Cd5SeS4 (Cm): vary biaxial strain in the (010) plane until the volume per atom is 26.6 Å³ (tolerance 0.1 Å³). Calculated with r2SCAN using VASP 6.6.1. Runs are available only at 0, +1, +2 and +3 %.

The first calculation, at +1 %, gives 26.4 Å³. Because stretching a crystal usually gives it more volume, a value that is too low calls for a step toward +3 %. Run at +3 %: 26.9 Å³. A line through the last two results gives about +1.8 %. Nearest setting is +2 %, result 26.6 Å³. The result is close enough to 26.6 Å³. Search ends.

Table of runs, in the sequence in which they were carried out:

| strain (%) | volume per atom (Å³) |
|---|---|
| 1 | 26.4 |
| 3 | 26.9 |
| 2 | 26.6 |